The search determines the strain along [0001] under uniaxial stress at which the volume per atom of SiGe7 (P3m1) reaches 22.145 Å³ to within 0.030 Å³, using PET-OMAD-S calculations in UPET 0.3.1. The computed data cover only the settings -4.5, -3, -1.5 and 0 %.

At 0 % the result is 22.368 Å³.

With the current value too high, the search moves to −3 %, because stretching a crystal usually gives it more volume. This setting gives 21.957 Å³.

A straight line through the last two runs reaches the target at about −1.6 %, and the nearest available setting, −1.5 %, gives 22.161 Å³.

The result matches the target of 22.145 Å³ within the tolerance, so the search ends after three runs.